## Selection of films with (11-20) faces by ionisation energy

The question addressed here is which of 10 films with (11-20) faces has an ionisation energy of 4.9 eV, within 0.1 eV. The ionisation energy is calculated for one candidate at a time with optB88-vdW in CP2K.

Earlier calculations provide the mean nearest-neighbour distance of each candidate, as listed in the following table.

| candidate | crystal structure | film | mean nearest-neighbour distance (Å) |
|---|---|---|---|
| ZnSiN2(11-20) | P3m1 | 6.1 Å | 1.761 |
| SnPbSe2(11-20) | R-3m | 8.7 Å | 2.853 |
| CdTe(11-20) | wurtzite | 11.5 Å | 2.847 |
| InAlSb2(11-20) | P3m1 | 8.9 Å | 2.736 |
| Y2ScAlO6(11-20) | – | 8 Å, O at the surface | 1.974 |
| Y6Sc3Al3Se4O14(11-20) | – | 8 Å, Se at the surface | 2.053 |
| Li2ClF(11-20) | P3m1 | 14.2 Å | 1.975 |
| RbLaS2(11-20) | R-3m | 8.5 Å | 2.914 |
| Hf2CN4(11-20) | P-3m1 | 5.3 Å | 1.706 |
| Y6Sc3Al3S4O14(11-20) | – | 8 Å, S at the surface | 2.033 |

Among films with (11-20) faces, previous calculations indicate that a larger mean nearest-neighbour distance generally accompanies a lower ionisation energy. The search is directed accordingly. The first candidate is SnPbSe2(11-20), and its ionisation energy comes out at 4.7 eV. The value lies below the target. The next candidate is therefore InAlSb2(11-20), with a smaller mean nearest-neighbour distance of 2.736 Å, and its calculation yields 5.0 eV. The value lies within the tolerance of the target, and the crystal sought has been identified after two runs.